## Using the biaxial strain in the (001) plane to reach a target density for ScZn2CuSe4 (I-42m)

In this example, the question is at which biaxial strain in the (001) plane the density of ScZn2CuSe4 (I-42m) reaches 5.117 g/cm³, within 0.005 g/cm³. To answer it, we run calculations with PET-OMAD-S in UPET 0.3.1. Keep in mind that runs can only be done at the following settings: -3, -2, -1 and 0 %.

Starting at -1 %, the result is 5.041 g/cm³. So far the value is too low. Since stretching a crystal usually lowers its density, the next setting should lie on the side this points to, so we try -3 %. It gives 5.116 g/cm³. Here the result matches the target of 5.117 g/cm³ within the tolerance, and the search ends.